Search among crystals that contain gallium for a given band gap

Calculations with PBE in VASP, one candidate at a time, look for a band gap of 3.8 eV within 0.1 eV among 10 crystals that contain gallium.

Known mean nearest-neighbour distances of the candidates, taken from earlier calculations, are listed below.

| candidate | structure | mean nearest-neighbour distance (Å) |
|---|---|---|
| GaFe2Cu2Ag3 | Pmmm | 2.6685 |
| Ga2In3Sb3As2 | R3m | 2.6911 |
| Lu2AlGaO6 | C2/m | 1.9879 |
| AlGaIn4P6 | Pm | 2.4671 |
| AlGaB2N4 | Pm | 1.6534 |
| Ga5Sb2As3 | Imm2 | 2.5240 |
| GaAuTe2 | P4/mmm | 2.9107 |
| GaMo3 | Pm-3n | 2.5568 |
| Al6GaSb7 | R3m | 2.6968 |
| Al2GaIn5As2P6 | Cm | 2.4888 |

In earlier results for crystals that contain gallium, mean nearest-neighbour distances and band gaps mostly move in opposite directions: a larger mean nearest-neighbour distance usually means a smaller band gap. This guides the choice. For Ga2In3Sb3As2, the first candidate, band gap is 0.0 eV. Below the target, so a smaller mean nearest-neighbour distance is tried next. AlGaB2N4, at 1.6534 Å, gives 3.8 eV. Match found after two runs: this crystal meets 3.8 eV within tolerance.